What we set out to find was the biaxial strain in the (0001) plane that brought the volume per atom of AlGa5N6 (P31m) to 11.545 Å³ within 0.040 Å³, using LDA calculations in GPAW. Only the settings 0, +1.5, +3 and +4.5 % are admissible for the calculations.

To begin with we ran at 0 %, and the result was 11.293 Å³. Since stretching a crystal usually gives it more volume, and our value was too low, we went to +3 % next. It came out at 11.772 Å³.

We drew a straight line through the last two points, which hit the target near +1.6 %. We ran at +1.5 %, the closest setting we had, and got 11.535 Å³. That landed within the tolerance, which ended the search.

The runs we described are gathered here in the order in which we carried them out.

| strain (%) | volume per atom (Å³) |
|---|---|
| 0 | 11.293 |
| 3 | 11.772 |
| 1.5 | 11.535 |